### Density of GaP (zinc blende) as a function of biaxial strain in the (111) plane

This search finds the biaxial strain in the (111) plane that brings the density of GaP (zinc blende) to 4.18 g/cm³, with a tolerance of 0.01 g/cm³. All runs were done with MACE-MPA-0 in MACE 0.3.16. For this question, the choice is limited to -3, -2, -1 and 0 %, since those are the only settings at which runs are possible.

The first run, at -2 %, gives 4.12 g/cm³.

At this point the result is too low. It is known that stretching a crystal usually lowers its density. Following that, the next run uses -3 %, and the value there is 4.17 g/cm³. This is acceptably close to the target of 4.18 g/cm³, so the search is complete.